Search among 8 crystals that contain bismuth for a band gap of 2.208 eV, within 0.100 eV. Method: WC in Quantum ESPRESSO, one candidate per run. The crystal structures were relaxed beforehand with PBE.

Known mean atomic mass for all candidates:

| candidate | structure | mean atomic mass (u) |
|---|---|---|
| NaZr2BiO6 | Amm2 | 51 |
| Ga2InBiO6 | R3 | 56 |
| Ba2Bi2O5 | P2_1/c | 86 |
| Rb2Al2BiSbO7 | P3m1 | 51 |
| LaScAlBiO6 | R3 | 52 |
| PbBi3 | Cm | 209 |
| BiSb | rock salt | 165 |
| Ba2NbBiO6 | P4/mmm | 67 |

Guide for the choice: in earlier results on crystals that contain bismuth, those with a higher mean atomic mass mostly had a smaller band gap.

First candidate: LaScAlBiO6. Its band gap is 2.664 eV. Too high. Next is Ba2NbBiO6, with the higher mean atomic mass of 67 u, giving 0.000 eV. Linear estimate: target at mean atomic mass ≈ 55 u. The closest remaining candidate, Ga2InBiO6 at 56 u, gives 1.800 eV. The search ended without a match. The results so far and the search rule place the wanted mean atomic mass between 52 u and 56 u. No untried candidate falls in that range. The closest result was for Ga2InBiO6, at 1.800 eV.